Calculations with PW91 in SIESTA were run for TiRuO3 (R3c) to find the pressure giving a lattice parameter a of 4.8386 Å, within 0.0040 Å. Runs were limited to 0, 2.5, 5 and 7.5 GPa, and the answer was sought among these settings only.

At 0 GPa, the first calculation gave 4.8898 Å.

The next setting followed from physics: pressure usually shortens the lattice parameters. As the value was too high, we ran 2.5 GPa, which gave 4.8650 Å.

A linear estimate from the last two runs put the target at about 5.2 GPa, so we ran at 5 GPa, the closest setting available. It gave 4.8410 Å.

With this result inside the tolerance, the search was complete after three runs.